Target: a band gap of 2.15 eV, within 0.20 eV, among 9 crystals of space group R-3m. Each candidate is calculated in turn using r2SCAN in VASP. The candidates are listed below with their mean atomic mass, which is already known.

```
candidate    mean atomic mass (u)
TiSn3Se8                    86.31
Zr3Hf4N7                    77.55
K4ZnAs2                     53.09
Rb2ZnSeSO6                  40.30
In3Au2Sn                   142.85
Si3Ge3N8                    29.59
AlCu6Ir                     75.06
La4Hf3TiO14                 61.95
NaBiF4                      51.33
```

The choice is guided by earlier results for crystals of space group R-3m: where the mean atomic mass is higher, the band gap is mostly smaller. The first candidate is Zr3Hf4N7, with a band gap of 0.00 eV. The last result is too low, so a crystal with a lower mean atomic mass comes next: Rb2ZnSeSO6, at 40.30 u. It gives 4.41 eV. The straight line through the two latest results meets the target at a mean atomic mass near 59.39 u. The next candidate, La4Hf3TiO14 (61.95 u), returns 3.76 eV. Above target. Next is AlCu6Ir, whose mean atomic mass is higher, at 75.06 u. It returns 0.00 eV. Search closed without a match. On the results so far and the rule guiding the search, the wanted crystal should have a mean atomic mass between 61.95 u and 75.06 u, but none of the untried candidates falls within that range. The nearest result was that of La4Hf3TiO14, at 3.76 eV.